This search went through 9 crystals of space group I-4 to find one with a band gap of 2.2 eV, within 0.2 eV, with the band gap obtained for each candidate in turn from r2SCAN+D3(BJ) calculations in GPAW. The calculations started from crystal structures that had been relaxed with PBEsol. Before the search, the mean atomic mass of every candidate was already known. The values are listed here.

| candidate | mean atomic mass (u) |
|---|---|
| AlCdSbS4 | 56 |
| AlInCu2Te4 | 97 |
| Al2CuAgS4 | 44 |
| AlInCu2Se4 | 73 |
| Ga5Sb4As | 91 |
| InTlTe5 | 137 |
| LiGa2AgTe4 | 96 |
| AlNO4 | 17 |
| AlPO4 | 20 |

The choice of the next candidate followed earlier results for crystals of space group I-4, in which a higher mean atomic mass was mostly accompanied by a smaller band gap.

The first candidate was AlCdSbS4, whose band gap came out at 1.0 eV.

The value fell short of the target, so the search turned to a crystal with a lower mean atomic mass, AlPO4 at 20 u. The result was 6.4 eV.

A linear estimate from the last two results placed the target near a mean atomic mass of 48 u. The closest remaining candidate was Al2CuAgS4 (44 u), which gave 2.2 eV.

This was the crystal in question, found after three runs.